Locating the thickness of a film with (11-20) faces at which LuZrHf2 (P-6m2) reaches a target density of states near the Fermi level

For LuZrHf2 (P-6m2), we search for the thickness of a film with (11-20) faces that brings the density of states near the Fermi level to 1.174 states/eV per atom within 0.020 states/eV per atom. Each run is a PBE calculation in CP2K. Before these calculations, the structures were relaxed with a different method, PBEsol. Keep in mind that calculations can be run only at 4.8, 6.4, 8.1 and 9.7 Å, so the answer has to be one of these settings.

At 8.1 Å, the first calculation gives 1.120 states/eV per atom. Too low so far. We need a second point to see the trend, and a run at 9.7 Å gives 1.055 states/eV per atom. That step moved away from the target. The next run is at 4.8 Å, on the other side, and gives 1.499 states/eV per atom. With the target between the values at 4.8 Å and 8.1 Å, we choose 6.4 Å next and obtain 1.168 states/eV per atom. This is within the tolerance, so the search ends here.